The strain along [001] under uniaxial stress at which YZn (CsCl type) attains a specified density

The density of YZn (CsCl type) is to be brought to 5.575 g/cm³, within 0.006 g/cm³, by adjusting the strain along [001] under uniaxial stress. All runs use MACE-MPA-0 in MACE. Only the settings -3, -1.5, 0, +1.5 and +3 % are accessible to the calculations.

A first calculation is made at 0 %, with the result 5.603 g/cm³. At this stage the result is too high. It is known that stretching a crystal usually lowers its density. The search therefore moves to +3 %, where the value is 5.552 g/cm³. A straight line through the last two runs reaches the target at about +1.6 %. The nearest available setting, +1.5 %, gives 5.576 g/cm³. The target is thereby reached within the tolerance, which ends the search after a total of three runs.